Finding the shear strain ε_xy at which BAs (zinc blende) reaches the wanted band gap

Using PBEsol in the unnamed plane-wave code, I looked for the shear strain ε_xy that brings the band gap of BAs (zinc blende) to 1.05 eV, to within 0.01 eV. I should say that runs are possible at 0, +0.29, +0.57, +0.86, +1.14, +1.43, +1.71 and +2 % and at nothing in between.

The first setting tried was 0 %, and it gave 1.08 eV.

Next comes +1.14 %, with a result of 0.93 eV. The reason for this choice is that the first run, at an end of the available settings, gave a value that was too high, which leaves only one side open.

Going by a straight line through the last two points, the target should be reached near +0.23 %. The nearest available setting, +0.29 %, gave 1.05 eV.

This result is close enough to 1.05 eV, so no further runs are needed. The search took three runs in total.